Searching crystals of two elements for a target density

Among 12 crystals of two elements, the workflow searches for one with a density of 4.4 g/cm³ within 0.5 g/cm³. The density is obtained from SevenNet-0 calculations in SevenNet 0.13.0, one candidate at a time. The following table gives the mean atomic mass of every candidate, which is known in advance.

```
candidate,mean atomic mass (u)
WSn2 (P6_422),140.4
LaPt5 (P6/mmm),185.7
Co9Mo (P-6m2),62.6
NiCu5 (P2/m),62.7
Al2Ru5 (R-3m),79.9
Cu3S4 (Fd-3m),45.6
Pt3Ru (Imm2),171.6
LaGa2 (P6/mmm),92.8
VB2 (P6_3/mmc),24.2
Cu5Sn3 (P-6m2),84.2
TiPd (CsCl type),77.1
Pd2Mo (Immm),102.9
```

Among crystals of two elements, a higher mean atomic mass has mostly gone with a higher density in earlier results. This trend guides the choice of candidates.

For the first candidate, Al2Ru5, the calculation gives 9.6 g/cm³.

Since the value is too high, a candidate with a lower mean atomic mass is chosen next. This is VB2, whose mean atomic mass is 24.2 u, and its result is 4.7 g/cm³.

This crystal is the one that was looked for, so the search ends here.